# Biaxial strain in the (0001) plane as a route to a target band gap in GaS (P-6m2)

The biaxial strain in the (0001) plane is varied until the band gap of GaS (P-6m2) comes to 3.101 eV, within 0.030 eV. The runs use PBE0 in PySCF 2.15.1. Before these calculations, the structures had been relaxed with PBE+D3(BJ). Only -1.5, 0, +1.5 and +3 % are possible as settings for the runs.

At 0 %, the first value is 3.016 eV. Too low so far. To learn the direction, a second run is made at +3 %, giving 2.395 eV. The value moved in the wrong direction. A run on the opposite side, at -1.5 %, gives 3.150 eV. The search ends without a match. Between -1.5 % and 0 %, two adjacent settings, the result passes 3.101 eV, yet neither lands within the tolerance. -1.5 % comes closest, giving 3.150 eV. Interpolating linearly between them gives a setting of about -1.0 %.